### Selecting from crystals that contain silver by maximum zone-centre phonon frequency without LO shift

This search goes through 15 crystals that contain silver, calculating the maximum zone-centre phonon frequency without LO shift of each in turn with PET-OMat-S in UPET, until one reaches 242.97 cm⁻¹ within 4.00 cm⁻¹.

Listed below: the known mean atomic mass of all candidates.

```
candidate            mean atomic mass (u)
NiCuAgSn (Pmmm)                        87
Zn3Ga2Ag3 (Pmm2)                       82
NiAg3 (Cmmm)                           96
TiCu2Ag (I-4m2)                        71
MgNi2AgGe2 (Pmn2_1)                    66
Al3FeNi3Ag (P4mm)                      53
AlAgRhRu (F-43m)                       85
NiAgPdSn (Amm2)                        98
Co2NiAg (P4mm)                         71
AgAuPd2 (Heusler)                     129
Ta5Ag3 (C2/m)                         154
AlCuAg (I4mm)                          66
Zn3Ag3Pb2 (Pmm2)                      117
TaAlAgRu (I-4m2)                      104
CuAgAu2Sn2 (Immm)                     134
```

Guiding the choice is a trend from earlier results for crystals that contain silver: those with a higher mean atomic mass mostly have a lower maximum zone-centre phonon frequency without LO shift.

The first candidate is Al3FeNi3Ag, and its maximum zone-centre phonon frequency without LO shift comes out as 344.82 cm⁻¹. Since the result exceeds the target, Zn3Ag3Pb2 follows, with a higher mean atomic mass of 117 u, and yields 161.26 cm⁻¹. From the last two results, a straight line points to a mean atomic mass near 89 u. Running NiCuAgSn, at 87 u, gives 191.27 cm⁻¹. Since the result falls short of the target, AlCuAg follows, with a lower mean atomic mass of 66 u, and yields 241.49 cm⁻¹. This is the crystal that was looked for. It meets 242.97 cm⁻¹, and the search needed four runs.